At which pressure does the lattice parameter c of TiTaMo6 (P4/mmm) reach 6.3012 Å, within 0.0030 Å? Calculations with PET-MAD-S 1.6 in UPET 0.3.1 answer this. The possible settings are 0, 1.5, 3 and 6 GPa. Values between them were not calculated.

The first run is made at 0 GPa. The result is 6.3190 Å.

The result so far was too high. Since pressure usually shortens the lattice parameters, the next run used 1.5 GPa. It gave 6.3010 Å.

This is within the tolerance, and the search ended.

Interpolation between the runs gives exactly 6.3012 Å at about 1.48 GPa.